We searched among 11 crystals of space group Cm that contain sulfur for one with an effective hole mass of 0.189 mₑ, within 0.030 mₑ, calculating the effective hole mass of one candidate at a time with PBE in VASP. Earlier calculations had given the band gap for every candidate. These values are collected in the following table.

| candidate | band gap (eV) |
|---|---|
| Rb2K2Se3S3 | 0.852 |
| Zn5Se2S3 | 1.544 |
| Cd12TeSe9S2 | 0.594 |
| Mg3SnPb2Se3S3 | 0.686 |
| Ga4TeSe2S | 0.600 |
| CuAg2TeS3I | 0.729 |
| Mg3Hg3SeS5 | 0.663 |
| Si2Sn2SO7 | 0.799 |
| Zn3PbTe2SeS | 0.869 |
| Zn4CdTe2Se2S | 0.770 |
| Zn2Cd2HgSe4S | 0.328 |

Among crystals of space group Cm that contain sulfur, earlier results showed that the effective hole mass was mostly larger where the band gap was larger. The search followed this trend.

1. A first run was made for CuAg2TeS3I, giving 0.818 mₑ.
2. Since the last result was too high, a candidate with a smaller band gap was taken. For Zn2Cd2HgSe4S (0.328 eV), 0.113 mₑ was obtained.
3. The last value fell short of the target, so Cd12TeSe9S2, with its larger band gap of 0.594 eV, was calculated next, giving 0.181 mₑ.

This crystal fell within the tolerance, so the search was complete after three runs.